A minimum direct gap of 0.413 eV, to within 0.050 eV, is the aim of a search among 10 crystals of space group Cm that contain phosphorus. Candidates are calculated one at a time with LDA in SIESTA. Structures relaxed previously with PBEsol were used for these calculations. Values of the mean atomic mass are known for all candidates and are summarised below.

| candidate | mean atomic mass (u) |
|---|---|
| Al2B3PN4 | 17 |
| AlGa4As4P | 64 |
| Al6SbAsP4 | 40 |
| Al2GaInP4 | 45 |
| Al3Ga2As3P2 | 51 |
| GaIn3P4 | 67 |
| AlGaIn2As3P | 73 |
| Ga5SbAs2P2 | 68 |
| Al2In3SbP4 | 64 |
| Al2GaBP4 | 32 |

For crystals of space group Cm that contain phosphorus, a higher mean atomic mass has mostly been found together with a smaller minimum direct gap. The next candidate is chosen on this basis. For GaIn3P4, taken first, the minimum direct gap is found to be 0.607 eV. Too high a value is obtained, so the search moves to a higher mean atomic mass. For AlGaIn2As3P, with 73 u, the result is 0.403 eV. This crystal matches the target of 0.413 eV, and the search is stopped.